I go through 13 crystals that contain aluminium one by one, calculating the formation energy with PET-OMAD-S in UPET, until one is within 0.040 eV/atom of -0.201 eV/atom. The volume per atom of every candidate is known from earlier calculations. I list them here.

| candidate | structure | volume per atom (Å³) |
|---|---|---|
| Ti2TaAl5 | P4/mmm | 15.72 |
| AlGaIn6Sb4As4 | Pm | 29.89 |
| SrMg2AlIn | I4mm | 26.13 |
| NbAlRu2 | Heusler | 14.35 |
| MgTiAl2N4 | P-6m2 | 10.81 |
| ScAl2InN4 | P3m1 | 12.60 |
| AlGa5As6 | Pmm2 | 22.76 |
| YAl6GaN8 | Pm | 11.41 |
| Al3Ga5Sb3As5 | P3m1 | 24.94 |
| TiTa2Al9 | C2/m | 15.57 |
| Ga3AlAs4 | R3m | 22.77 |
| Al2GaAs2N | I-4m2 | 17.69 |
| Al2GaN3 | Cm | 10.77 |

I go by a trend from earlier results for crystals that contain aluminium: the ones with a larger volume per atom mostly also have a higher formation energy. I start with Al2GaN3: -1.197 eV/atom. Too low, so next a crystal with a larger volume per atom: SrMg2AlIn, at 26.13 Å³. It gives -0.219 eV/atom. This is the crystal sought. Search finished after two runs.